### Selecting among crystals that contain selenium by density

Among 11 crystals that contain selenium, one is sought whose density is 5.244 g/cm³, within 0.200 g/cm³. Each candidate is calculated in turn, using PBE in VASP.

The table below lists the mean atomic mass of each candidate. These values are already known.

| candidate | mean atomic mass (u) |
|---|---|
| InSe2 (P1) | 90.9 |
| Zn4SeO3 (P3m1) | 48.6 |
| ZnCd2Se2S (P4/mmm) | 80.0 |
| Si2Se (Pn-3m) | 45.0 |
| CaCrSe3 (P6_3/mmc) | 65.8 |
| WSe2 (fluorite) | 113.9 |
| Zn3BeSe4 (Cm) | 65.1 |
| PtSe2 (rutile) | 117.7 |
| Zn4SeO3 (P4/mmm) | 48.6 |
| Zn4SeS3 (I-42m) | 54.6 |
| Sn3SeS2 (I4/mmm) | 83.2 |

Earlier results for crystals that contain selenium show that those with a higher mean atomic mass mostly have a higher density. This guides the choice.

Zn4SeO3 (P4/mmm) is the first candidate. Its density is 4.081 g/cm³. This is too low. So the next candidate should have a higher mean atomic mass. It is Zn3BeSe4, with a mean atomic mass of 65.1 u. It gives 4.896 g/cm³. By a linear estimate, the target needs a mean atomic mass of about 72.1 u. Among the remaining crystals, CaCrSe3 is closest (65.8 u). It gives 4.758 g/cm³. For CaCrSe3, the value moved away from the target, against the rule. The mean atomic mass alone does not decide the result. The search continues. Since the value is too low, we turn to ZnCd2Se2S, with a higher mean atomic mass of 80.0 u. The result is 5.293 g/cm³. This crystal fits. Four runs were made in all.